### Which of the elemental crystals has the target estimated Vickers hardness?

We look for a crystal with an estimated Vickers hardness of 70 GPa, give or take 3 GPa, among 8 elemental crystals. The estimated Vickers hardness is computed for one candidate after another, with PET-OMat-S in UPET. From earlier calculations, the bulk modulus is already known for every candidate:

```
candidate  structure  bulk modulus (GPa)
Sn           diamond               33.85
C               Ia-3              389.82
Si              Cmcm               74.85
C           P4_32_12              401.10
Ge              Ia-3               53.52
C                R-3              351.92
Ge              Cmcm               47.27
Si              Ia-3               82.45
```

To pick the next candidate, it helps that in earlier results for elemental crystals, those with a higher bulk modulus mostly had a higher estimated Vickers hardness. The search begins with Si (Ia-3). Its estimated Vickers hardness is 8 GPa. Too low a value calls for a higher bulk modulus. The candidate C (R-3), with 351.92 GPa, is calculated next and gives 71 GPa. So this is the one, and no further candidates need checking.